Which of 8 crystals of space group P-43m has a volume per atom of 23.31 Å³, within 0.80 Å³? We calculate the volume per atom for one candidate at a time, with revTPSS in VASP 6.6.1. Each candidate comes with a known mean atomic mass, listed below.

```
candidate  mean atomic mass (u)
Cu3SbS4                      55
Zn4Te3Se                     90
Al3InN4                      31
Ga3AlAs4                     67
Hg4Te3Se                    158
Cd4Te3Se                    114
GaIn3N4                      59
Si5Ge3                       45
```

For crystals of space group P-43m, earlier results link the two properties: when the mean atomic mass is higher, the volume per atom is mostly larger. We choose candidates with this in mind.

First we calculate Cd4Te3Se. We get 33.67 Å³.

Too high. GaIn3N4 has a lower mean atomic mass, 59 u. Its result is 14.69 Å³.

A straight line through the two latest results points to a mean atomic mass near 84 u. The remaining candidate closest to this is Zn4Te3Se (90 u). The calculation yields 26.76 Å³.

The last two results give a linear estimate: a mean atomic mass of about 81 u. We take Ga3AlAs4, at 67 u, as the nearest remaining candidate. It gives 22.84 Å³.

So this crystal is the one we want. The search ends.